### The elastic constant C33 of crystals that contain arsenic and the selection of a candidate

To find which of 16 crystals that contain arsenic reaches an elastic constant C33 of 68.29 GPa within 6.00 GPa, the candidates are calculated one by one with GFN1-xTB in tblite 0.8.0. The table below lists the mean nearest-neighbour distance of each candidate, taken from earlier calculations.

```
candidate,structure,mean nearest-neighbour distance (Å)
Ga6SbAs2P3,P3m1,2.469
Al4As2PN,P-42m,2.189
Al2Ga3As2P3,R3m,2.422
Al6As5P,P3m1,2.403
Ga5SbAs6,P31m,2.494
B3SbAs2N2,P3m1,1.764
In5As4P,I-4,2.606
Ga4BAs5,R3m,2.363
In3AsP2,P3m1,2.587
AlGa3TlAs5,R3m,2.496
Al5As2P3,R3m,2.396
B4SbAsP2,R3m,2.013
Al3GaAs3P,R3m,2.411
Ga3InAs4,P3m1,2.486
Ga3InAs4,P-4m2,2.490
Al2GaAs3,I-4m2,2.431
```

Within crystals that contain arsenic, earlier results show that the elastic constant C33 is mostly lower where the mean nearest-neighbour distance is larger. This tendency guides the selection. For Ga6SbAs2P3, the first candidate, the elastic constant C33 comes out as 133.18 GPa. Too high a result points to a larger mean nearest-neighbour distance, and In5As4P, at 2.606 Å, is calculated next, yielding 69.48 GPa. The tolerance is satisfied, which identifies this crystal as the one the search was looking for.